Which of 11 crystals that contain strontium has a Young's modulus of 29 GPa, within 6 GPa? We calculate the Young's modulus with MACE-MPA-0 in MACE 0.3.16, one candidate at a time.

The table below lists the mean nearest-neighbour distance for each candidate, taken from earlier calculations.

| candidate | structure | mean nearest-neighbour distance (Å) |
|---|---|---|
| Sr6Si2SO | C2/m | 2.7266 |
| SrCo2AsP | P4/mmm | 2.4394 |
| Cs5Sr2As3 | I4/mmm | 3.5583 |
| Sr3Ti2RuO9 | P-3m1 | 2.1366 |
| SrLa3Si8 | C222 | 2.6321 |
| BaSrZnTeO6 | F-43m | 2.1645 |
| Sr2ZrRuO6 | P4/mmm | 2.1818 |
| Sr4AuPt3As4 | P6_3/mmc | 2.7735 |
| Sr6SnPbO2 | Fm-3m | 2.8023 |
| Sr3HfTa2O9 | Cmmm | 2.2034 |
| Sr2TiOsS6 | I4/m | 2.5251 |

To choose the next candidate, we use a trend seen in earlier results for crystals that contain strontium: those with a larger mean nearest-neighbour distance mostly have a lower Young's modulus.

The first candidate is Sr3HfTa2O9, and its Young's modulus comes out as 193 GPa. That is too high, so the next candidate should have a larger mean nearest-neighbour distance: Cs5Sr2As3, with 3.5583 Å. It gives 27 GPa. This is within the tolerance, so this crystal is the one we were looking for.